The search covers 10 crystals with the cubic perovskite structure and stops at one whose Young's modulus is 216 GPa, within 7 GPa. Calculations use PBE in CP2K 2026.2, one candidate per run.

Earlier calculations provide the mean nearest-neighbour distance for the candidates as follows.

```
candidate  mean nearest-neighbour distance (Å)
ZrSnO3                                    2.27
SrHfSe3                                   2.83
BaLiH3                                    2.18
CsCuCl3                                   2.71
RbPbI3                                    3.48
SrTaO3                                    2.19
BaRuO3                                    2.20
SrPbO3                                    2.33
PbTiO3                                    2.15
LiSrH3                                    2.07
```

Earlier results for crystals with the cubic perovskite structure show that those with a larger mean nearest-neighbour distance mostly have a lower Young's modulus. The search uses this to choose the next candidate. Calculation of SrPbO3 comes first and gives 152 GPa. With the value too low, PbTiO3 follows, with a smaller mean nearest-neighbour distance of 2.15 Å. It yields 235 GPa. The last two results define a straight line that meets the target at a mean nearest-neighbour distance of about 2.19 Å. The nearest remaining candidate, SrTaO3 at 2.19 Å, yields 222 GPa. The result is close enough to the target, and the search stops at this crystal.